Determination of the strain along [100] under uniaxial stress at which In5As2P3 (I-4m2) attains a specified volume per atom

This entry documents a search for the strain along [100] under uniaxial stress at which In5As2P3 (I-4m2) attains a volume per atom of 27.994 Å³ (tolerance 0.010 Å³), using PBE in CP2K. Calculations are available only at the following settings: -1, -0.5, 0, +0.5 and +1 %.

The search begins at 0 %, where the result is 27.929 Å³. As stretching a crystal usually gives it more volume, and the value obtained so far was too low, the search continued with +0.5 %. The result was 27.991 Å³. This is within the tolerance, and the search ends here.